# Strain along [010] under uniaxial stress required for a target uniaxial stress in ScAlGa2N4 (Pm)

To find the strain along [010] under uniaxial stress giving ScAlGa2N4 (Pm) a uniaxial stress of −4.06 GPa (tolerance 0.50 GPa), a series of PBE calculations was run in VASP. Only the settings -2, -1, +1 and +2 % can be run.

Run 1 at −1 % gives −2.43 GPa. More stretching needs more tensile stress, and the value so far is too high. The next run accordingly uses −2 % and yields −4.99 GPa. Settings −2 % and −1 % are adjacent among those available, and the target of −4.06 GPa lies between their results. Neither result is within the tolerance. The closest is that of −2 %, at −4.99 GPa. Linear interpolation between the two results reaches −4.06 GPa at about −1.6 %.